Finding the right biaxial strain in the (0001) plane for a chosen density in GeBi2Sb2Te7 (P3m1)

The goal is a density of 6.83 g/cm³ for GeBi2Sb2Te7 (P3m1), give or take 0.02 g/cm³. The question is what biaxial strain in the (0001) plane gets there. We use rev-vdW-DF2 calculations in VASP 6.6.1 to find out. Runs were possible at a fixed set of settings only. These were -3, -1.5, 0, +1.5 and +3 %.

We start at 0 %. The result is 6.93 g/cm³. It is known that stretching a crystal usually lowers its density. With the value too high, the search turns to +3 %. The result there is 6.75 g/cm³. A linear estimate from the last two results points to about +1.7 %. We run the closest setting, +1.5 %, and get 6.84 g/cm³. That is within the tolerance, and the search ends.